Which of 12 films with (010) faces that contain sulfur has an ionisation energy of 5.411 eV, within 0.060 eV, is determined by calculating the ionisation energy for one candidate at a time with HSE06@PBE in GPAW. The crystal structures had been relaxed beforehand with PBE.

The band gap of each candidate is known from earlier calculations and is listed below.

```json
[
  {"candidate": "BiSI(010)", "crystal structure": "Pnma", "film": "4.2 Å", "band gap (eV)": 2.62},
  {"candidate": "Pb3TeSeS(010)", "crystal structure": "Imm2", "film": "9.5 Å", "band gap (eV)": 1.20},
  {"candidate": "Ge2TeS(010)", "crystal structure": "Cm", "film": "4.0 Å", "band gap (eV)": 1.68},
  {"candidate": "Zn3Te2S(010)", "crystal structure": "Cm", "film": "6.3 Å", "band gap (eV)": 2.39},
  {"candidate": "NaBiS2(010)", "crystal structure": "Fdd2", "film": "8.8 Å", "band gap (eV)": 1.71},
  {"candidate": "Ga2S3(010)", "crystal structure": "Cc", "film": "13.1 Å", "band gap (eV)": 2.73},
  {"candidate": "Zn4Te2SeS(010)", "crystal structure": "Cm", "film": "10.4 Å", "band gap (eV)": 2.59},
  {"candidate": "ZnCd2SeS2(010)", "crystal structure": "Imm2", "film": "6.2 Å", "band gap (eV)": 2.39},
  {"candidate": "Zn3TeSeS(010)", "crystal structure": "Cm", "film": "4.1 Å", "band gap (eV)": 3.48},
  {"candidate": "Cd4Se3S(010)", "crystal structure": "Cm", "film": "4.3 Å", "band gap (eV)": 2.97},
  {"candidate": "Zn6Se5S(010)", "crystal structure": "Cm", "film": "18.1 Å", "band gap (eV)": 2.52},
  {"candidate": "Zn2SeS(010)", "crystal structure": "Pmc2_1", "film": "6.8 Å", "band gap (eV)": 2.81}
]
```

Among films with (010) faces that contain sulfur, a larger band gap has mostly gone with a higher ionisation energy in earlier results. The choice of candidate is guided by this.

1. Calculation of the first candidate, ZnCd2SeS2(010), yields 6.301 eV.
2. A smaller band gap is sought because the last value is too high. The candidate NaBiS2(010) (1.71 eV) is taken and gives 5.375 eV.

This is the crystal that was looked for. The search is concluded after two runs.